Which of 11 films with (11-20) faces has an ionisation energy of 4.8 eV, within 0.1 eV? The ionisation energy is calculated with r2SCAN in the unnamed plane-wave code, one candidate at a time. Previous calculations provide the band gap for each candidate, shown in the table.

| candidate | crystal structure | film | band gap (eV) |
|---|---|---|---|
| Li2TaSbO6(11-20) | R-3 | 10.4 Å | 3.0 |
| BaSrO2(11-20) | R-3m | 9.6 Å | 1.9 |
| SrBi2O6(11-20) | P-31m | 5.6 Å | 1.4 |
| GaCdSbSe(11-20) | R3m | 6.5 Å | 1.2 |
| MgZnHgTe3(11-20) | P3m1 | 9.0 Å | 1.8 |
| KYS2(11-20) | R-3m | 10.1 Å | 2.4 |
| KBrO3(11-20) | R3m | 11.8 Å | 4.6 |
| Zn2BeSe2S(11-20) | P3m1 | 3.8 Å | 3.6 |
| ZnCdSe2(11-20) | R3m | 4.1 Å | 2.5 |
| LiTaO3(11-20) | R3c | 10.4 Å | 4.0 |
| Si2GeSn(11-20) | R3m | 10.3 Å, H-capped | 1.3 |

The band gap serves as a guide here, since earlier results for films with (11-20) faces show that a larger band gap mostly comes with a higher ionisation energy.

The first candidate is Zn2BeSe2S(11-20), with an ionisation energy of 6.4 eV.

Above the target. Next is KYS2(11-20), whose band gap is smaller at 2.4 eV, with a result of 4.6 eV.

A straight line through the last two results gives a target band gap of about 2.5 eV. ZnCdSe2(11-20), at 2.5 eV, is the closest one left and yields 6.1 eV.

Outcome after three runs: no hit. The expected range for the band gap is 2.4 eV to 2.5 eV, and no candidate left untried lies in it. The value for KYS2(11-20) came closest, at 4.6 eV.